Among 9 crystals that contain germanium, which one comes to a minimum direct gap of 2.0 eV, within 0.1 eV? To find out, HSE06 calculations are run in VASP, one crystal at a time. Structural relaxation was done first, with r2SCAN+D3(BJ), and the calculations here were run on the resulting structures.

For every candidate the mean atomic mass is known in advance. It is given in the table below.

| candidate | mean atomic mass (u) |
|---|---|
| GeSnSe3S (Pm) | 77 |
| GeSnSeS3 (P3m1) | 61 |
| GeSnBi4Se8 (Cm) | 119 |
| GeC (P6_3/mmc) | 42 |
| GePbBr6 (P312) | 95 |
| GeSnS4 (P3m1) | 53 |
| MgGeO3 (P4mm) | 29 |
| GeI4 (P-43m) | 116 |
| GeSeS (P3m1) | 61 |

For crystals that contain germanium, earlier results suggest that mean atomic mass and minimum direct gap move in opposite directions: a higher mean atomic mass usually means a smaller minimum direct gap. This is how the candidates are chosen.

The search begins with GeSnSeS3, whose minimum direct gap is 1.4 eV. Below the target. Next is GeSnS4, with a mean atomic mass of 53 u, which is lower. The calculation gives 1.8 eV. A linear estimate through the last two points gives a mean atomic mass of about 49 u. The remaining crystal closest to that is GeC, at 42 u. It comes out at 2.1 eV. That matches the target 2.0 eV within the tolerance, and the search ends after three runs.